Which of 15 crystals of the Cu3Au type that contain ruthenium has a bulk modulus within 4.00 GPa of 259.12 GPa? Candidates are calculated one by one with PBEsol in VASP. The formation energy of each candidate is known from earlier calculations and is listed below.

```
candidate	formation energy (eV/atom)
Cu3Ru	0.3045
Ni3Ru	0.1525
RhRu3	0.0780
PtRu3	0.0557
NbRu3	-0.1243
AgRu3	0.6179
Pd3Ru	0.2035
GaRu3	0.1646
TaRu3	-0.1735
CuRu3	0.3919
IrRu3	0.0219
Ru3Sb	0.2927
VRu3	-0.0730
Ru3Ge	0.2251
Pt3Ru	0.0619
```

The candidates are crystals of the Cu3Au type that contain ruthenium. For such crystals of the Cu3Au type that contain ruthenium, earlier results link a higher formation energy with a lower bulk modulus in most cases. The choice relies on this link.

1. Pt3Ru is calculated first and gives 303.38 GPa.
2. To bring the value down, Ru3Sb is calculated next, with a higher formation energy of 0.2927 eV/atom. It yields 258.15 GPa.

This is within the tolerance. The search ends after two runs with this crystal.